Search for a target minimum direct gap among crystals that contain sulfur

The minimum direct gap of 9 crystals that contain sulfur is calculated one candidate after another with HISS in the unnamed code, until one is within 0.1 eV of 1.2 eV. The crystal structures had been relaxed with r2SCAN+D3(BJ) before these calculations. The mean atomic mass of each candidate is already known and is listed below.

| candidate | mean atomic mass (u) |
|---|---|
| H5C9SClO (P-1) | 12 |
| Bi4Te4SeS (P2/m) | 146 |
| TeH2C6S2I2 (P-1) | 40 |
| Sb4Te4SeS (P2/m) | 111 |
| Cu2Bi2SeSO2 (P4mm) | 86 |
| H2C7S6 (P-1) | 19 |
| SeC2S2N2 (Pnma) | 28 |
| Nb2Sn3S10 (C2/m) | 58 |
| Pt2Sn3S10 (C2/m) | 71 |

The choice was guided by earlier results for crystals that contain sulfur, in which a higher mean atomic mass mostly comes with a smaller minimum direct gap.

The first candidate is SeC2S2N2, with a minimum direct gap of 4.0 eV. The result is too high, so a crystal with a higher mean atomic mass is chosen next: Sb4Te4SeS, with 111 u. It gives 0.5 eV. A straight line through the last two results puts the target at a mean atomic mass of about 94 u. Of the crystals left, Cu2Bi2SeSO2 comes nearest, at 86 u, and gives 1.8 eV. Based on the results and the rule used to guide the search, the crystal sought should have a mean atomic mass between 86 u and 111 u. None of the remaining candidates falls within these limits, so the search was stopped. The nearest value came from Cu2Bi2SeSO2 (1.8 eV).